For Cd4Te3Se (Pmm2), we look for the biaxial strain in the (100) plane that brings the volume per atom to 32.00 Å³, to within 0.08 Å³, using r2SCAN calculations in VASP. The available settings are limited to -4.5, -3, -1.5 and 0 %.

First up is -1.5 %, giving 33.04 Å³. So far the result is too high, and stretching a crystal usually gives it more volume. That points to -4.5 %, and the run there gives 32.05 Å³. This is close enough to 32.00 Å³, and the search ends.